### Locating a required density among crystals that contain silicon

Which of these 9 crystals that contain silicon reaches a density of 3.0 g/cm³, within 0.2 g/cm³? Candidates are calculated singly with PBE in CP2K.

For each candidate, the mean atomic mass is given:

<table>
<tr><th>candidate</th><th>structure</th><th>mean atomic mass (u)</th></tr>
<tr><td>Si3Ge</td><td>P2/m</td><td>39.2</td></tr>
<tr><td>CoRuSi2Ge2</td><td>R-3m</td><td>60.2</td></tr>
<tr><td>Nb5Cu4Si4</td><td>I4/m</td><td>63.9</td></tr>
<tr><td>Si5Ge6Pb</td><td>C2</td><td>65.3</td></tr>
<tr><td>ZrTi2MoSi4</td><td>Pm</td><td>49.4</td></tr>
<tr><td>CoPtSi2</td><td>P2_1</td><td>77.5</td></tr>
<tr><td>HfCoNiSi2</td><td>I-4m2</td><td>70.5</td></tr>
<tr><td>Si2Ge</td><td>P6_3/mmc</td><td>42.9</td></tr>
<tr><td>Si11Ge3</td><td>Imm2</td><td>37.6</td></tr>
</table>

Guide: in earlier results for crystals that contain silicon, the density is mostly higher where the mean atomic mass is higher. Calculating Nb5Cu4Si4 first yields a density of 7.2 g/cm³. The result is above the target, so we move to a lower mean atomic mass and take Si3Ge, at 39.2 u. Result: 3.1 g/cm³. This is the one looked for. It agrees with 3.0 g/cm³ within the tolerance.